Which of 12 crystals of four elements has a band gap of 0.485 eV, within 0.070 eV? We calculate the band gap one candidate at a time with PBE in GPAW. Before these calculations, the structures had been relaxed with r2SCAN.

For each candidate, the mean atomic mass is already available, as shown in the following table.

| candidate | structure | mean atomic mass (u) |
|---|---|---|
| Zn2CdHgS4 | Cm | 72 |
| Mg2ZnCdSe4 | C2/m | 68 |
| GeSnSb4Te8 | P2/m | 121 |
| ScAl2GaN4 | P4/mmm | 28 |
| Si3Ge2SnC2 | Pm | 47 |
| KScHf2O6 | Amm2 | 54 |
| Ta2Nb2AsP3 | Pmm2 | 89 |
| Lu2VAsS8 | I-4m2 | 61 |
| Li6VBr2Cl6 | Fm-3m | 31 |
| Mg2Zn3HgS6 | P3m1 | 53 |
| TaNbSb2O10 | Pm | 48 |
| LaNbPb2O6 | P4/mmm | 74 |

Among crystals of four elements, a higher mean atomic mass has mostly gone with a smaller band gap in earlier results, which helped direct the search. The search starts with Mg2Zn3HgS6, for which the band gap is 1.049 eV. To bring the result down, we choose a crystal with a higher mean atomic mass, Mg2ZnCdSe4 at 68 u, which gives 0.479 eV. This crystal therefore meets the target of 0.485 eV, which completes the search after two runs.